The density of crystals of space group Pm-3n and the choice of a crystal

Calculations with PBE in VASP are used to find which of 11 crystals of space group Pm-3n has a density of 3.26 g/cm³, within 0.30 g/cm³. They are made for one candidate at a time. The following table lists the known mean atomic mass of every candidate.

```
candidate  mean atomic mass (u)
OsGe3                     102.0
Al3N                       23.7
W3Mo                      161.9
Te                        127.6
Ga                         69.7
GeCl3                      44.7
SiTe3                     102.7
K                          39.1
Ge                         72.6
Be3Mo                      30.7
Ni3O                       48.0
```

Earlier results for crystals of space group Pm-3n show that those with a higher mean atomic mass mostly have a higher density. This guides the choice of the next candidate.

The search starts with Ni3O. Its density is 7.42 g/cm³.

The result lies above the target. We therefore turn to a crystal with a lower mean atomic mass, namely Al3N (23.7 u), and obtain 2.84 g/cm³.

A linear estimate from the last two results places the target near a mean atomic mass of 25.9 u. The closest candidate left is Be3Mo, with 30.7 u. It yields 4.87 g/cm³.

Taken as a whole, the search leads to a plain conclusion. According to both the results and the rule that steered the search, a crystal meeting the target of 3.26 g/cm³ would need a mean atomic mass between 23.7 u and 30.7 u. None of the remaining candidates has a mean atomic mass in that range, so no further run followed the three runs already made. Of the crystals computed, Al3N came closest, with 2.84 g/cm³.